Here the task is to find, among 10 crystals of four elements, a crystal with a maximum lasting d-shell moment of 2.4 μB, within 0.1 μB. The maximum lasting d-shell moment is calculated in w2dynamics with PBEsol+DMFT, candidate by candidate. Before these calculations, the structures were relaxed with PBEsol. The calculations assume a paramagnet at 600 K.

Earlier calculations give the maximum instantaneous d-shell moment of each candidate, as listed below.

| candidate | structure | max. instantaneous moment of a d shell (μB) |
|---|---|---|
| MnAlNiAu | Pmmm | 3.5 |
| GaFe2AgTe4 | Aem2 | 2.9 |
| Ba2SrRuS6 | R-3 | 2.0 |
| Mn4Co2SiGe | P-4m2 | 3.1 |
| FeCu3Se2S2 | P-42m | 2.7 |
| WMoSi2C4 | P3m1 | 1.7 |
| CoCu3Pt4O8 | R-3m | 1.2 |
| VW3CN3 | P3m1 | 1.7 |
| Mn4Co2SiSn | P-4m2 | 3.3 |
| MnGaNiRh | Pmmm | 3.8 |

For crystals of four elements, previous results indicate that the maximum lasting d-shell moment is mostly larger where the maximum instantaneous d-shell moment is larger. The search uses this to select candidates.

The calculation for the first candidate, GaFe2AgTe4, yields 2.7 μB. The value exceeds the target, so the search moves to a smaller maximum instantaneous d-shell moment, taking FeCu3Se2S2 (2.7 μB). Its result is 2.4 μB. It is thus the crystal that was looked for.